At which biaxial strain in the (001) plane does the strain normal to the plane of Si3N4 (Fd-3m) come to −0.5 %, within 0.1 %? To answer this, r2SCAN calculations are run in the unnamed plane-wave code at several settings. The set of settings for which runs can be carried out is fixed to -1.5, -0.75, +0.75 and +1.5 %.

The first run, at +1.5 %, gives −1.1 %. So far the value is too low. It is known that a crystal that is stretched in a plane usually gets thinner across it, and this points to −0.75 % as the next setting. The run there returns 0.5 %.

A linear estimate from the last two results places the target near +0.66 %. The next run is therefore at +0.75 %, the closest setting available, and it gives −0.5 %. This result is within the tolerance, so the search ends here.

The runs discussed so far appear below, listed in the order in which they were made.

| strain (%) | normal strain (%) |
|---|---|
| 1.5 | −1.1 |
| −0.75 | 0.5 |
| 0.75 | −0.5 |